**Adjustment of the biaxial strain in the (0001) plane to reach a chosen strain normal to the plane for CoNiPt2 (P3m1)**

At what biaxial strain in the (0001) plane does the strain normal to the plane of CoNiPt2 (P3m1) reach -2.7 %, to within 0.3 %? This is answered with a series of PBEsol calculations in GPAW. Calculations can be carried out only at -3, -1.5, +1.5 and +3 %, so any answer is restricted to these settings.

The first run, at -1.5 %, gives 1.3 %. At this point the result is too high. It is known that a crystal that is stretched in a plane usually gets thinner across it, so the search moves to +1.5 %, obtaining -1.3 %.

The last two runs, joined by a straight line, point to about +3.1 %. Running at the nearest available setting, +3 %, gives -2.7 %. The result is close enough to -2.7 %, and the search stops here after three runs.